The question here is what biaxial strain in the (001) plane brings the band gap of Ga4AsP3 (P-4m2) to 1.064 eV, within 0.010 eV. Runs with LDA in VASP are used to find it. The settings covered by the runs are -2.4, -1.6, -0.8 and 0 %. No other settings can be checked with this data.

The first run, at 0 %, gives 1.240 eV. The first run used a setting at one end of the available range, and its value came out too high. Only settings on one side of it remain, so the next run uses -0.8 %. It gives 1.155 eV. A linear estimate from the last two runs gives about -1.66 %. The next run is therefore at -1.6 %, the nearest available setting, and the result is 1.066 eV. This is within the tolerance, and the search ends after three runs.

For reference, every run mentioned so far is collected in the following table in the order it was carried out.

\begin{tabular}{lr}
\hline
strain (\%) & band gap (eV) \\
\hline
0 & 1.240 \\
-0.8 & 1.155 \\
-1.6 & 1.066 \\
\hline
\end{tabular}